Among 10 crystals that contain sulfur, I want one whose band gap is 2.33 eV, within 0.20 eV. I run PBE+D3(BJ) in GPAW 26.7.0, one candidate after another. The geometries come from an earlier LDA relaxation. The mean atomic mass of each candidate is already known:

| candidate | mean atomic mass (u) |
|---|---|
| ZnCdHgS3 (Imm2) | 79.1 |
| MgS (P6_3mc) | 28.2 |
| ZnS (P6_3mc) | 48.7 |
| Mg4TeSe2S (Amm2) | 51.9 |
| Bi2SbS3 (P-3m1) | 106.0 |
| Zn4TeSe2S (Amm2) | 72.4 |
| Hg4TeSe2S (Amm2) | 140.0 |
| Na4SeSO8 (F222) | 23.6 |
| HgS (P6_3mc) | 116.3 |
| Na2SO4 (Fddd) | 20.3 |

For crystals that contain sulfur, I know from earlier results that the band gap is mostly smaller when the mean atomic mass is higher. I pick candidates accordingly.

I start with ZnCdHgS3. Its band gap comes out at 0.79 eV. That is below the target. Next is ZnS, with a lower mean atomic mass of 48.7 u. Result: 2.39 eV. This crystal meets the target. Done after two runs.